At which share of Sn replaced by C does the volume per atom of Si3Sn (P3m1) come to 23.98 Å³, within a tolerance of 0.50 Å³? To answer this, a series of MACE-MPA-0 calculations was run in MACE. Calculations are available only at 0, 25, 50, 75 and 100 %, so the answer can be given only in terms of these settings.

Starting at 25 %, the first run returns 21.29 Å³. This is too low, and a single run does not show in which direction the setting should move, so a second run is made at 50 %, giving 18.72 Å³. This moved the value away from the target, and the search therefore turns to the other side, at 0 %, which yields 23.96 Å³. This falls within the tolerance around the target of 23.98 Å³, so the search closes after three runs.